The minimum direct gap of WS2 (P6_3/mmc) as a function of strain along [1-100] under uniaxial stress: locating the target

This part of the work searches over strain along [1-100] under uniaxial stress for WS2 (P6_3/mmc) until its minimum direct gap matches 2.089 eV to within 0.009 eV, using GLLB-SC calculations in GPAW 26.7.0. All geometries come from an earlier relaxation with PBE+D3(BJ). The available settings are -1.5, -0.75, 0, +0.75 and +1.5 %, and nothing in between can be run.

First up is the run at 0 %, which gives 2.179 eV.

Since the value is too high and one run can't show the direction, we checked +1.5 % as well, which gives 2.087 eV. This meets the target of 2.089 eV within the tolerance, and the search is finished.